The task: find one of 9 crystals that contain magnesium whose Young's modulus is 173 GPa, within 6 GPa. We calculate candidates one by one with SevenNet-0 in SevenNet.

Earlier work gives us the mean nearest-neighbour distance for all candidates. The table collects them.

\begin{tabular}{lr}
\hline
candidate & mean nearest-neighbour distance (Å) \\
\hline
MgZn2SeS2 (P3m1) & 2.404 \\
Mg4Zn4Se3S5 (R3m) & 2.423 \\
MgMnO3 (R-3) & 1.948 \\
MgZnSi4O10 (Amm2) & 1.747 \\
Mg4ZnNi3O8 (P-6m2) & 2.038 \\
Cs3MgBr5 (I4/mcm) & 3.048 \\
MgAuPt4 (P-6) & 2.818 \\
Li2MgAg (Pmmm) & 2.801 \\
Mg2CuAgAs2 (P-4m2) & 2.704 \\
\hline
\end{tabular}

We draw on earlier results for crystals that contain magnesium. In these, a larger mean nearest-neighbour distance mostly means a lower Young's modulus. That steers the choice.

1. We start with Mg4Zn4Se3S5. The result is 60 GPa.
2. The value falls short. We choose MgZnSi4O10, whose mean nearest-neighbour distance of 1.747 Å is smaller. The calculation yields 196 GPa.
3. A straight line through the two latest results points to a mean nearest-neighbour distance near 1.861 Å. The remaining candidate closest to this is MgMnO3 (1.948 Å). The calculation yields 173 GPa.

That matches the target of 173 GPa, and we stop here after three runs.